Which of 12 crystals of two elements had a volume per atom of 27.52 Å³, within 0.60 Å³? To find out, we calculated the volume per atom of one candidate at a time, using PBEsol+D4 in the unnamed plane-wave code.

We already had the mean atomic mass of all candidates, as shown in the table below.

```
candidate    structure  mean atomic mass (u)
FePt            P4/mmm                125.46
CdTe       zinc blende                120.00
MnS        zinc blende                 43.50
CdS        zinc blende                 72.23
ZnS        zinc blende                 48.72
CdSe       zinc blende                 95.69
LaS          rock salt                 85.48
GaN           wurtzite                 41.87
BP         zinc blende                 20.89
HfC          rock salt                 95.25
CdF2          fluorite                 50.14
NbAs            I4_1md                 83.91
```

From earlier results we knew that, for crystals of two elements, the volume per atom mostly rose with the mean atomic mass. So when we needed a larger volume per atom, we looked at candidates with a higher mean atomic mass.

Our first calculation was for CdTe, which gave 33.40 Å³. Too high. We moved to a crystal with a lower mean atomic mass and chose CdSe, at 95.69 u. Its result was 27.58 Å³. This crystal met the target of 27.52 Å³ within the tolerance, so we stopped.